### Finding the biaxial strain in the (100) plane that gives Si6Ge7Sn (C2) a set mean nearest-neighbour distance

We want to find the biaxial strain in the (100) plane at which the mean nearest-neighbour distance of Si6Ge7Sn (C2) reaches 2.4197 Å, within 0.0009 Å. We answer this with calculations using PET-OMAD-S in UPET. Only the following settings are possible for the runs: -1, -0.5, 0, +0.5 and +1 %.

At -1 %, the first run gives 2.4026 Å.
It is known that stretching a crystal usually moves its atoms apart. The current value is too low, so the next setting was -0.5 %. This run gave 2.4075 Å.
The last change was in the right direction. It was not enough, so we go on to +0.5 %. This gives 2.4158 Å.
A straight line through the last two runs reaches the target at about +0.97 %. The nearest setting we can use is +1 %. It gives 2.4198 Å.
This result is within the tolerance. The search took four runs in total.